To pin down the share of Se replaced by S at which CdSe (zinc blende) had a volume per atom of 23.8 Å³, within 0.2 Å³, a series of PBEsol+D3(BJ) runs was made in GPAW 26.7.0. Only a fixed set of settings was available for the simulations: 0, 25, 50, 75 and 100 %.

A first calculation at 50 % yielded 25.5 Å³.
That was too high, and a single run could not show which way to go, so a second run followed at 0 %. It gave 27.1 Å³.
Since the last step had gone the wrong way, a run at 75 %, on the opposite side, followed. It gave 24.7 Å³.
Since the last step had not gone far enough, a run at 100 % followed. It gave 23.9 Å³.
That was close enough to 23.8 Å³, and the search ended after four runs.